A target mean nearest-neighbour distance among crystals that contain molybdenum

Task: among 13 crystals that contain molybdenum, find one whose mean nearest-neighbour distance is 2.5395 Å, within 0.0200 Å. Candidates are computed one after another. We use rMS-RPBEl in VASP.

For every candidate, the mean atomic mass is already known. It is listed below.

| candidate | structure | mean atomic mass (u) |
|---|---|---|
| Mo2N | P-31m | 68.64 |
| Ta2WMoN4 | Amm2 | 87.21 |
| ZrTiIrMo | F-43m | 106.82 |
| NbMo2 | P4/mmm | 94.94 |
| Ta3Mo2 | R-3m | 146.95 |
| Pt3Mo | I4/mmm | 170.30 |
| MoSi2 | I4/mmm | 50.71 |
| TiIrWMo | F-43m | 129.97 |
| TaWMo2N4 | Amm2 | 76.59 |
| RhIrMo6 | Pm-3 | 108.85 |
| IrMo3 | Pm-3n | 120.02 |
| WMo3N4 | P-6m2 | 65.96 |
| CoMo2 | I4/mcm | 83.61 |

Among crystals that contain molybdenum, a higher mean atomic mass mostly goes with a larger mean nearest-neighbour distance. Earlier results show this. We use it to pick the next candidate.

We start with Ta3Mo2. The result is 2.7482 Å.

The value is too high. We choose RhIrMo6, whose mean atomic mass is lower, at 108.85 u. It returns 2.5497 Å.

This matches the target of 2.5395 Å. The crystal sought is found after two runs.